The task is to find the pressure at which GaCd4CuO6 (P2/m) has a change in volume per atom of -4.87 %. A deviation of 0.20 % is allowed. Each run uses PBEsol in VASP. The calculations can be done only at 1.5, 3, 4.5 and 6 GPa.

We start at 4.5 GPa. The result is -3.89 %.

The value is too high. To find the direction, we try 1.5 GPa. This gives -1.58 %.

A straight line through the last two runs reaches the target at about 5.8 GPa. The nearest available setting is 6 GPa. It gives -4.97 %.

The result agrees with -4.87 % within the tolerance. The search ends after three runs.